The question addressed is which biaxial strain in the (110) plane brings the in-plane stress of Ga2Pt (antifluorite) to 1.14 GPa, within 0.20 GPa. Answers are obtained from PBEsol calculations carried out in the unnamed plane-wave code. Within this study, a crystal can be evaluated at -2, -1, +1 and +2 % only.

Starting at -2 %, one obtains -3.08 GPa. So far the value is too low. It is known that more stretching needs more tensile stress. The search therefore moves to +1 %, and the result is 1.06 GPa. With this result inside the tolerance, the search is complete after two runs.